Finding the pressure that gives Cu3Pt (Cu3Au type) a chosen entropy at 298 K

Calculations with PET-OMAD-S in UPET seek the pressure at which the entropy at 298 K of Cu3Pt (Cu3Au type) equals 34.5 J/(K·mol of atoms), within 0.1 J/(K·mol of atoms). Calculations are available only at 0, 1.5, 3 and 4.5 GPa.

The first run, at 3 GPa, gives 34.0 J/(K·mol of atoms). The value is too low. With only one run, the direction is unclear. A run at 1.5 GPa gives 34.5 J/(K·mol of atoms). The result lies within the tolerance. No further runs were needed.